Among 9 crystals that contain phosphorus, one with a band gap of 0.96 eV ± 0.08 eV is sought. Each candidate is calculated in turn, using vdW-DF-C09 in SIESTA 5.4.2.

Known mean atomic mass for all candidates:

```
candidate	mean atomic mass (u)
Al3InBP5 (Cm)	36.1
Ga2In4Sb5P (P3m1)	103.2
Li2SbPO6 (R-3)	26.3
GaP (wurtzite)	50.3
AlPS4 (I222)	31.0
InP (P4/mmm)	72.9
InB7As3P5 (Cm)	35.6
LaCo2P2 (I4/mmm)	63.7
AlB3PN3 (Cm)	16.6
```

The choice relies on earlier results for crystals that contain phosphorus: where the mean atomic mass is higher, the band gap is mostly smaller.

Starting with Li2SbPO6, the calculation gives 1.95 eV. A candidate with a higher mean atomic mass should bring the value down. The next one is LaCo2P2, whose mean atomic mass is 63.7 u, and it gives 0.00 eV. From a straight line through the last two points, the target corresponds to a mean atomic mass of about 45.3 u. GaP, at 50.3 u, comes nearest among those left and yields 1.27 eV. No remaining candidate has a mean atomic mass between 50.3 u and 63.7 u, the range implied by the results so far and by the search rule. The search therefore ends without a match. Closest value: 1.27 eV, for GaP.